We seek the strain along [0001] under uniaxial stress at which the band gap of GaAlP2 (P3m1) comes to 2.099 eV, within 0.020 eV. Each run is a calculation with G0W0@PBE in ABINIT. The calculations start from structures relaxed with another method, LDA. Calculations can be run only at the settings -1.5, 0, +1.5 and +3 %.

A first calculation at 0 % gives 2.223 eV.

This is too high. One run does not show which way to go, so a second run follows at −1.5 %. It gives 2.288 eV.

A linear estimate from the last two runs puts the target near +2.9 %. We run at +3 %, the closest available setting, and obtain 2.053 eV.

A straight line through the last two runs reaches the target at about +2.1 %. The nearest available setting is +1.5 %, and it gives 2.144 eV.

No available setting meets the target of 2.099 eV. The two neighbouring settings +1.5 % and +3 % give results on either side of it. Both miss the tolerance. The nearest result is that of +1.5 %, which gives 2.144 eV. Linear interpolation places the target at about +2.2 %.